## Search among crystals of space group P3m1 that contain sulfur for a target minimum direct gap

Candidates are taken from 12 crystals of space group P3m1 that contain sulfur and calculated one by one with GPAW at the MS2 level, until one has a minimum direct gap within 0.06 eV of 1.71 eV. Input structures: relaxed with PBE.

Mean atomic mass is already known for each candidate:

| candidate | mean atomic mass (u) |
|---|---|
| Zn4SeS3 | 54.58 |
| Zn2TeS | 72.60 |
| MgCd2SeS2 | 65.37 |
| ZnPb2S3 | 95.99 |
| ZnCdSeS | 72.21 |
| ZnHg2S3 | 93.79 |
| ZnCd2S3 | 64.40 |
| Mg3TeSeS | 51.92 |
| MgZnSeS | 50.18 |
| Zn2SeS | 60.45 |
| Mg2ZnS3 | 35.03 |
| BeCd2SeS2 | 62.82 |

In earlier results for crystals of space group P3m1 that contain sulfur, mean atomic mass and minimum direct gap mostly move in opposite directions: a higher mean atomic mass means a smaller minimum direct gap. This informs which candidate is tried.

1. The first candidate is ZnCdSeS. Its minimum direct gap is 0.97 eV.
2. Below target. A candidate with a lower mean atomic mass is taken: Zn4SeS3, mean atomic mass = 54.58 u, giving 1.81 eV.
3. Fitting a straight line to the last two points gives a mean atomic mass of about 56.68 u. Zn2SeS, at 60.45 u, is the nearest match left. It yields 1.73 eV.

Search complete: this crystal meets 1.71 eV.